### Searching among crystals of space group P-62m for a chosen density

This section searches 15 crystals of space group P-62m for one with a density of 10.09 g/cm³, to within 0.20 g/cm³. Candidates are calculated one at a time with MACE-MPA-0 in MACE. The mean atomic mass of every candidate is already known and is listed in the following table.

```
candidate    mean atomic mass (u)
Pd2Si                          80
CaCdGe                         75
Li6NiPb2                       57
Ni6Sn2C                        67
Zr3HfCr2N6                     53
InAg5                         109
VGaP                           51
Ru2Si                          77
Ti3Co3Si2Ge                    50
Hf12CoAgBi4                   175
ZrWSi                         101
VFeB                           39
VN                             32
TaMo2N3                        69
ScAgSi                         60
```

Earlier results suggest a useful rule for crystals of space group P-62m: where the mean atomic mass is higher, the density is mostly higher as well. The search followed this rule in choosing candidates.

1. The first candidate is Ru2Si, and its density comes out as 9.43 g/cm³.
2. With the result too low, Pd2Si is chosen next for its higher mean atomic mass of 80 u. It gives 9.22 g/cm³.
3. With Pd2Si, the result moved in the direction opposite to the one suggested by the mean atomic mass. The rule of thumb is thus only approximate, and the search proceeds. Since the result lies below the target, the next candidate should have a higher mean atomic mass. This is ZrWSi, with 101 u, and its calculation gives 10.03 g/cm³.

This crystal is therefore the one that was sought, found after three runs.